CrF2 (P2_1/c): finding the biaxial strain in the (100) plane that gives a chosen volume per atom

Goal: find the biaxial strain in the (100) plane at which CrF2 (P2_1/c) has a volume per atom of 13.35 Å³ (±0.02 Å³). All runs used PBE+D3(BJ) in the unnamed plane-wave code. Runs are only available at -1.2, 0, +1.2 and +2.4 %.

At +2.4 % the result is 13.40 Å³. Since stretching a crystal usually gives it more volume and the value so far is too high, 0 % is the next setting to try. It gives 13.24 Å³. A straight line through the last two runs reaches the target at about +1.6 %. The nearest available setting is +1.2 %, which gives 13.32 Å³. So the search ends without a match. Between neighbouring settings +1.2 % and +2.4 % the result passes 13.35 Å³, but neither is close enough. Best is +1.2 %, giving 13.32 Å³. Interpolating linearly, 13.35 Å³ would be reached at about +1.6 %.